For AlAs (zinc blende), the aim was to find the pressure at which the band gap reaches 1.33 eV, to within 0.01 eV. The calculations were made with PBE+rVV10L in VASP. Please keep in mind that the runs are restricted to 0, 2, 4 and 8 GPa.

I began at 8 GPa, which gave 1.25 eV.

2 GPa was tried next, because the first run, made at the end of the range of settings, gave a value that was too low and left candidates on one side only. It gave 1.37 eV.

Drawing a straight line through the last two results, one arrives at about 4.0 GPa. The closest setting available is 4 GPa, and it gave 1.33 eV.

With this result the target is met within the tolerance, after three runs.